The question here is at which biaxial strain in the (001) plane the density of WSiO5 (Pm) reaches 5.30 g/cm³, within 0.01 g/cm³. Calculations with rev-vdW-DF2 in CP2K are used to answer it. Calculations are available only at the following settings: 0, +0.5, +1 and +1.5 %.

A first calculation at +1.5 % yields 5.17 g/cm³.

With the result too low, we can rely on a simple physical fact: stretching a crystal usually lowers its density. The setting that this suggests next is +0.5 %, and it gives 5.25 g/cm³.

Drawing a straight line through the two most recent results, the target lies at roughly -0.12 %. At the nearest setting, 0 %, the result is 5.30 g/cm³.

This is close enough to 5.30 g/cm³ to end the search, which took three runs in total.

To summarise the procedure, the runs are set out below in the order in which they were carried out.

```
strain (%)  density (g/cm³)
1.5                    5.17
0.5                    5.25
0                      5.30
```